From 16 crystals of space group Cm, a crystal with a volume per atom of 29.89 Å³, within 0.70 Å³, was sought. Each candidate was calculated individually with MACE-MPA-0 in MACE. For all candidates, the mean atomic mass had been determined previously. The values are listed below.

| candidate | mean atomic mass (u) |
|---|---|
| Ge7SnPb4 | 121.3 |
| Ta2Nb4O15 | 46.4 |
| Zn4S3O | 46.7 |
| Al2Ga2InAsP4 | 50.7 |
| Si5Ge2Sn3 | 64.2 |
| AlGa2InP4 | 50.6 |
| Al4Ga3InN8 | 34.0 |
| AlGa4InN6 | 42.1 |
| Ga3AsPN | 54.8 |
| HfAl4Si2GeO14 | 29.1 |
| AlGaIn3P5 | 59.6 |
| Sc2TiSiO7 | 25.3 |
| Al2Ga6As7P | 64.2 |
| InB5N6 | 21.1 |
| Cu4SiSnTe6 | 97.2 |
| FeCo5 | 58.4 |

The choice was guided by earlier results for crystals of space group Cm, in which a higher mean atomic mass mostly went with a larger volume per atom. The first candidate was Ga3AsPN, for which the volume per atom came out as 18.49 Å³. The result was too low, so a crystal with a higher mean atomic mass was chosen next: Cu4SiSnTe6, with a mean atomic mass of 97.2 u. It gave 28.12 Å³. As the last result was too low, the search moved to a higher mean atomic mass and took Ge7SnPb4 (121.3 u), giving 30.16 Å³. This value agreed with the target of 29.89 Å³ within the tolerance, and the crystal was taken as the one sought.